## Which of the crystals of space group P-4m2 reaches the wanted mean nearest-neighbour distance

Which of 11 crystals of space group P-4m2 has a mean nearest-neighbour distance of 2.375 Å, within 0.030 Å? The candidates were calculated one at a time with LDA in VASP to answer this. Each candidate's mean atomic mass, available before the search, appears in the table below.

| candidate | mean atomic mass (u) |
|---|---|
| MgCdS2 | 50.21 |
| In2SbP | 95.59 |
| Hf3TiO8 | 59.28 |
| B2AsP | 31.88 |
| CsGaCuAs2 | 83.20 |
| AlGa2Sb4As | 91.05 |
| Cu3PdAs2 | 74.48 |
| RbGaCuAs2 | 73.72 |
| Hf3WO8 | 70.61 |
| Zn3Be3FeCo | 42.24 |
| KGaCuAs2 | 64.44 |

Earlier results for crystals of space group P-4m2 show that those with a higher mean atomic mass mostly have a larger mean nearest-neighbour distance, and this guided the choice of candidates.

1. For RbGaCuAs2, the first candidate, the calculated mean nearest-neighbour distance is 2.635 Å.
2. Since the result lies above the target, the next candidate has a lower mean atomic mass. It is MgCdS2, at 50.21 u, and it gives 2.443 Å.
3. Drawing a straight line through the last two points gives a mean atomic mass of roughly 41.88 u for the target, and the nearest remaining candidate, Zn3Be3FeCo (42.24 u), yields 2.379 Å.

This is the crystal the search was looking for, so no further candidates were examined.